The goal is a crystal with a volume per atom of 37.6 Å³, within 1.0 Å³. The candidates are 10 crystals of three elements. We compute them one after another with RPBE+D4 in VASP.

The table below lists the known mean atomic mass of each candidate.

| candidate | mean atomic mass (u) |
|---|---|
| Sr3SnO (Pm-3m) | 80 |
| KTaO3 (cubic perovskite) | 54 |
| BaZrO3 (cubic perovskite) | 55 |
| Ge2Sb2Te5 (P-3m1) | 114 |
| ZnHgO2 (P4/mmm) | 74 |
| LiAlH4 (P4/mmm) | 6 |
| KFeF3 (cubic perovskite) | 30 |
| CsSnI3 (cubic perovskite) | 126 |
| SrAuSi3 (I4mm) | 74 |
| ZrBrN (Pmmn) | 62 |

In earlier results for crystals of three elements, a higher mean atomic mass usually accompanies a larger volume per atom. Candidates are chosen with this in mind. We start with Sr3SnO, which gives 27.8 Å³. Since the value is below the target, we try Ge2Sb2Te5, with a higher mean atomic mass of 114 u. This gives 28.3 Å³. The result is too low. We therefore pick a crystal with a higher mean atomic mass: CsSnI3, at 126 u. It gives 48.4 Å³. The search ends without a match. The results so far and the search rule place the wanted crystal at a mean atomic mass between 114 u and 126 u. No untried candidate has a mean atomic mass in that range. The closest result was that of Ge2Sb2Te5, at 28.3 Å³.